We look for the strain along [0001] under uniaxial stress that brings the uniaxial stress of In2AsN (R3m) to -1.2 GPa (tolerance 0.2 GPa), using PBEsol in VASP. Runs are possible only at -2, -1, +1 and +2 %.

The first try uses -2 % and yields -2.4 GPa. Because more stretching needs more tensile stress, a value that is too low calls for a step toward +1 %. That run yields 1.2 GPa. A straight line through the last two results puts the target at roughly -1.0 %. At -1 %, the nearest setting available, the value is -1.2 GPa. This lies within the tolerance, so the search ends after three runs.